### A target transverse speed of sound among crystals that contain strontium

The question is which of 11 crystals that contain strontium has a transverse speed of sound of 2.74 km/s to within 0.09 km/s. The transverse speed of sound is obtained candidate by candidate from MACE-MPA-0 calculations in MACE.

From earlier calculations, the mean nearest-neighbour distance of each candidate is already known, and the values are listed below.

```
candidate	structure	mean nearest-neighbour distance (Å)
SrCaGe2O6	Pmma	2.0591
SrTiAl2O6	P4/mmm	1.9784
SrAs2O6	P-31m	1.9445
SrCa2Te3	C2/m	3.2213
SrZrRu2Si2	P4mm	2.6164
Cs2Sr2Br3Cl3	P-4m2	3.1538
Sr2ZrNbO6	P4/mmm	2.2254
SrBiSbO6	P312	2.1000
BaSrLaRuO6	R3	2.1614
BaSr2Ta3O9	Cmmm	2.2014
SrZnO2	P4/mmm	2.4064
```

Among crystals that contain strontium, a larger mean nearest-neighbour distance has mostly gone together with a lower transverse speed of sound in earlier results. This trend, which we apply only within crystals that contain strontium, guides our choice. The search starts with SrCa2Te3, for which the result is 2.26 km/s. As this falls short, the next choice is Cs2Sr2Br3Cl3, whose mean nearest-neighbour distance of 3.1538 Å is smaller, and its result is 1.67 km/s. Contrary to the rule of thumb, Cs2Sr2Br3Cl3 takes us further from the target. The mean nearest-neighbour distance evidently does not decide everything, and we go on from here. Since the result is below the target, we turn to a crystal with a smaller mean nearest-neighbour distance, namely SrZrRu2Si2 (2.6164 Å). It gives 2.79 km/s. This crystal satisfies the target of 2.74 km/s, which ends the search.